# Screening of crystals of space group P2_1 for a target minimum direct gap

It is to be found which of 9 crystals of space group P2_1 reaches a minimum direct gap of 5.6 eV to within 0.1 eV. For this, PBE0@PBE calculations in GPAW are run on one candidate at a time. Prior to these calculations, all structures were relaxed with PBE. For all candidates, the mean atomic mass is known in advance. The values are given in the following table.

```
candidate  mean atomic mass (u)
SiCO4                      17.3
AlPO4                      20.3
SiO2                       20.0
YNbO4                      41.0
SnSiO4                     35.1
SiGeN2O                    28.9
SiGeO4                     27.5
LuNbO4                     55.3
ZrHfO4                     55.6
```

The selection is guided by a trend seen in earlier results for crystals of space group P2_1: where the mean atomic mass is higher, the minimum direct gap is mostly smaller. A first calculation was made for SiGeN2O, giving 5.9 eV. That is too high, so the next candidate should have a higher mean atomic mass: SnSiO4, with a mean atomic mass of 35.1 u. It gives 5.6 eV. This is the crystal that was looked for, and no further candidates are examined. In total, two runs were required.